For Sb (Pm-3m), the pressure is sought at which the density equals 6.893 g/cm³ to within 0.009 g/cm³. The runs are done with PBE in ABINIT. The available settings are limited to 0, 0.5, 1 and 1.5 GPa.

The first run, at 0 GPa, gives 6.710 g/cm³. So far the value was too low. The next setting, 0.5 GPa, lies on the side indicated by the fact that pressure raises the density. Its result was 6.772 g/cm³.

A linear estimate points to roughly 1.48 GPa, so the next run is at the nearest setting, 1.5 GPa. It gives 6.891 g/cm³. This lies within the tolerance of the target, so the search ends.

All runs are listed below in the order in which they were carried out.

\begin{tabular}{lr}
\hline
pressure (GPa) & density (g/cm³) \\
\hline
0 & 6.710 \\
0.5 & 6.772 \\
1.5 & 6.891 \\
\hline
\end{tabular}